Finding the strain along [001] under uniaxial stress that gives CoPd (Cmmm) a desired mean nearest-neighbour distance

Suppose we need the mean nearest-neighbour distance of CoPd (Cmmm) to be 2.573 Å, within 0.001 Å. Calculations with EAM in LAMMPS 22 Jul 2025 tell us which strain along [001] under uniaxial stress achieves this. Calculations are available only at the following settings: -2, -1, 0, +1 and +2 %.

The first run, at 0 %, gives 2.577 Å. Since the result is too high and one point says nothing about the trend, we add a run at +1 %. It gives 2.575 Å.

A linear estimate from the last two points puts the target near +2.0 %, so we run at +2 %, the closest setting, and obtain 2.573 Å. At +2 % we obtain 2.573 Å, which meets the target. The search needed three runs.

Each run mentioned above appears in the table that follows, listed in the sequence in which it was made.

| strain (%) | mean nearest-neighbour distance (Å) |
|---|---|
| 0 | 2.577 |
| 1 | 2.575 |
| 2 | 2.573 |